The task is to identify which of 13 sheets that contain sulfur has an ionisation energy of 6.091 eV within 0.040 eV. Candidates are calculated one after another with MS2, using GPAW. The structures used here were obtained from a previous relaxation with PBE+D3(BJ). Earlier calculations provide the band gap of every candidate, as summarised in the table below.

| candidate | form | band gap (eV) |
|---|---|---|
| WMoS4 | single layer | 1.8 |
| MoS2 | turned 180°, S over S | 1.6 |
| HfS2 | 3 layers | 1.3 |
| InS | parallel, S over In | 1.7 |
| WS2 | 2 layers | 1.5 |
| GaS | single layer | 2.7 |
| Al2SeS | 2 layers | 2.1 |
| GaInSeS | 3 layers | 1.3 |
| PtS2 | parallel, S over Pt | 1.4 |
| Sb2S3 | 2 layers | 0.6 |
| SnS2 | parallel, S over a deeper S | 1.9 |
| HfSeS | 4 layers | 0.6 |
| GaSBr | 2 layers | 1.8 |

In earlier results for sheets that contain sulfur, the band gap and the ionisation energy mostly increase together. This relation, limited to sheets that contain sulfur, served as a guide in the search. The search is started with GaS, which gives 6.506 eV. This result is too high, so a crystal with a smaller band gap is taken next: Al2SeS, with a band gap of 2.1 eV. It gives 6.104 eV. This crystal is thus the one sought, and no further candidates were calculated. In total, two runs were made.